At which biaxial strain in the (001) plane does the density of HfTiV2O8 (Imm2) reach 6.03 g/cm³, within 0.01 g/cm³? We answer this with a series of LDA calculations in the unnamed plane-wave code. Because the runs could be performed only at -0.8, 0, +0.8 and +1.6 %, the search for the wanted value is restricted to these settings.

We begin at 0 %, which yields 6.16 g/cm³.

The value so far was too high. Because stretching a crystal usually lowers its density, the next run used +1.6 %, which gave 6.03 g/cm³. That is close enough to the target of 6.03 g/cm³, and the search is complete after two runs.